Here I looked for the biaxial strain in the (001) plane that gives Si7Ge (P-43m) a band gap of 0.39 eV, allowing a deviation of 0.01 eV. All runs used PBE in CP2K. One thing to be aware of is that the setting cannot be varied freely. Runs are possible at -2.25, -1.5, -0.75 and 0 % and at no other values.

The first run, at -1.5 %, gives 0.34 eV. This is below the target. With only one point it is not clear in which direction to move, so I tried -0.75 % next, which gives 0.40 eV. Since this is within the tolerance, the search is finished, with two runs in total. To hit 0.39 eV exactly, interpolation between the runs suggests a setting near -0.875 %.